Finding the strain along [001] under uniaxial stress at which Cu2AuAsSe3S (Cm) reaches a target uniaxial stress

Question: at which strain along [001] under uniaxial stress does the uniaxial stress of Cu2AuAsSe3S (Cm) reach 0.785 GPa, within 0.080 GPa? Calculations with PBE in CP2K 2026.2 answer it. Runs are possible only at -3, -1.5, +1.5 and +3 %.

A run at −3 % opens the search with −0.746 GPa. With the value too low, the search turns to +1.5 %, because more stretching needs more tensile stress. The run gives 0.387 GPa. A linear estimate places the target at about +3.1 %. Since +3 % is the nearest available setting, the next run uses it and gives 0.774 GPa. The value falls within the tolerance. No further run is needed.

All runs described above appear here in the order of their execution.

```
strain (%)  uniaxial stress (GPa)
−3                         −0.746
1.5                         0.387
3                           0.774
```